# Which biaxial strain in the (0001) plane gives MoTe2 (P6_3/mmc) the right minimum direct gap

Here we're looking for the biaxial strain in the (0001) plane that gives MoTe2 (P6_3/mmc) a minimum direct gap of 0.938 eV, within 0.020 eV. The calculations are done with optB88-vdW in CP2K 2026.2. The runs are limited to -3, -1.5, 0, +1.5 and +3 %, with nothing in between.

We start at -3 % and get 1.147 eV.

Too high on the first try, and that was at the end of the range, so there is nothing further in that direction. We go to 0 %, which comes out at 0.926 eV.

This result meets the target within the tolerance, and with two runs made, we're finished.

For the record, interpolation between the runs puts exactly 0.938 eV at about -0.16 %.